We look for the biaxial strain in the (0001) plane that gives MnCo2Pd2 (R3m) a density of 9.285 g/cm³, within 0.030 g/cm³. Each run is a PET-OMat-S calculation in UPET 0.3.1. Only the settings -2.4, -1.2, 0, +1.2 and +2.4 % can be used for the runs.

The search starts at 0 %, with a result of 9.578 g/cm³. The current value is too high. Because stretching a crystal usually lowers its density, the next setting is +2.4 %. This run gives 9.295 g/cm³. The result is within the tolerance. The search is done.